A band gap of 3.6 eV, within 0.2 eV, is the target. The 10 candidates are crystals that contain hafnium, and each is calculated individually with PBE in Quantum ESPRESSO 7.5. The structures were not relaxed at the level used here. They were relaxed beforehand with LDA.

The following table lists the mean atomic mass, which is known for every candidate.

| candidate | mean atomic mass (u) |
|---|---|
| HfNb2Pb3O9 (Cmmm) | 75.33 |
| Hf3CN2 (P-3m1) | 95.92 |
| ZrHfPb2O6 (Pmm2) | 78.01 |
| Hf3SnO8 (P3m1) | 65.18 |
| ZrHf2Si2SnO12 (C2) | 45.28 |
| Hf3MoN4 (Pmn2_1) | 85.93 |
| HfSiSnO6 (P2) | 46.81 |
| HfTiPb2O6 (P4/mmm) | 73.68 |
| Ba2HfTiO6 (Pmm2) | 59.70 |
| HfC (rock salt) | 95.25 |

Earlier results for crystals that contain hafnium show that those with a higher mean atomic mass mostly have a smaller band gap. This guides the choice of candidates.

Beginning with Hf3CN2, the calculated band gap is 0.0 eV. Being below the target, this calls for a candidate with a lower mean atomic mass. Ba2HfTiO6, at 59.70 u, gives 2.4 eV. Since the result is too low, HfSiSnO6 is chosen next for its lower mean atomic mass of 46.81 u. It yields 3.7 eV. This value is within the tolerance. The search thus ends after three runs with this crystal.